# Matching the median optical transition energy of Ge (P4_32_12) to a target by changing the biaxial strain in the (100) plane

At which biaxial strain in the (100) plane does the median optical transition energy of Ge (P4_32_12) reach 2.485 eV, within 0.020 eV? We answer this with r2SCAN calculations in VASP. Calculations can be done at -1.5, 0, +1.5 and +3 % only.

The first run, at 0 %, gives 2.536 eV.
This is too high. One run does not show which way to go, so a second run is made at -1.5 %. It gives 2.613 eV.
Drawing a straight line through the last two results gives about +1.0 %. At +1.5 %, the nearest setting, the result is 2.442 eV.
No available setting meets the target. The results for the neighbouring settings 0 % and +1.5 % bracket 2.485 eV, but both lie outside the tolerance. +1.5 % comes closest, at 2.442 eV. Between the two, a straight line gives about +0.8 %.

The following table gives every run in sequence.

| strain (%) | median optical transition energy (eV) |
|---|---|
| 0 | 2.536 |
| -1.5 | 2.613 |
| 1.5 | 2.442 |